**Crystals of space group Pmm2 with a desired maximum atomic spin moment**

PBEsol calculations in FLEUR MaX-R8.1, one candidate at a time, are used to find which of 10 crystals of space group Pmm2 reaches a maximum atomic spin moment of 2.7 μB within 0.1 μB. The underlying crystal structures were obtained by relaxation with PBE.

Earlier calculations give the density of states near the Fermi level of each candidate:

```
candidate    DOS within 0.2 eV of the Fermi level (states/eV per atom)
MnCoCuPd                                                          0.82
CoNiSn2                                                           0.60
Fe2Ni3Pd2Ru                                                       1.12
CrNi6Mo                                                           1.07
FeCuRe2                                                           0.77
MnCoPdPt                                                          0.87
CoNiSi2                                                           0.41
Fe3Ni5                                                            1.01
MnCoNiPd                                                          0.79
AlCo                                                              0.80
```

Guided by earlier results, in which crystals of space group Pmm2 with a higher density of states near the Fermi level mostly show a larger maximum atomic spin moment, the search proceeds accordingly.

The first candidate, FeCuRe2, gives 1.6 μB. To raise the result, the next candidate has a higher density of states near the Fermi level: Fe3Ni5 at 1.01 states/eV per atom, yielding 2.7 μB. This crystal is the one sought, and the search ends.